# Formation energy of crystals that contain oxygen: search for a target value

Which of 13 crystals that contain oxygen has a formation energy of −0.32 eV/atom, within 0.08 eV/atom? The formation energy is calculated with revPBE+D3(BJ) in VASP, one candidate at a time. The candidates and their known mean atomic masses are:

```
candidate	mean atomic mass (u)
HgO (P3_121)	108.29
Ca3GeO (Pm-3m)	41.77
SiGeO4 (P6_3mc)	27.45
In2Ag3BiO6 (C2/m)	71.52
Si3GeO8 (P3m1)	23.74
MgZnO2 (Pmn2_1)	30.42
HgO (rock salt)	108.29
SiO2 (P6_3/mmc)	20.03
SiGe3O8 (P3m1)	31.16
CaZn5O6 (P3m1)	38.58
Ca3PbO (Pm-3m)	68.69
Si2CO2 (I-4m2)	20.04
GeO2 (P6_3/mmc)	34.88
```

For crystals that contain oxygen, earlier results link the mean atomic mass to the formation energy: where the mean atomic mass is higher, the formation energy is mostly higher. The choice of candidates follows this. The search starts with SiGe3O8, which gives −1.61 eV/atom. This is too low, so a crystal with a higher mean atomic mass is next: In2Ag3BiO6, at 71.52 u. It gives −0.91 eV/atom. The result falls short of the target. HgO (P3_121), whose mean atomic mass is higher at 108.29 u, follows and gives −0.27 eV/atom. This crystal meets the target of −0.32 eV/atom, so the search stops here.